### Finding the biaxial strain in the (100) plane that gives Ta4Co7Cu (C2/m) a target density

For Ta4Co7Cu (C2/m), the biaxial strain in the (100) plane is sought at which the density comes to 13.33 g/cm³ (within 0.02 g/cm³). Calculations with AM05 in SIESTA 5.4.2 were used for this. Only a fixed set of settings can be used for the runs, namely -1, -0.5, 0, +0.5 and +1 %.

A first calculation was made at 0 %, giving 13.52 g/cm³. The value so far is too high. Since stretching a crystal usually lowers its density, the next run uses +1 %, which gives 13.34 g/cm³. With this, the tolerance is satisfied and the search was stopped.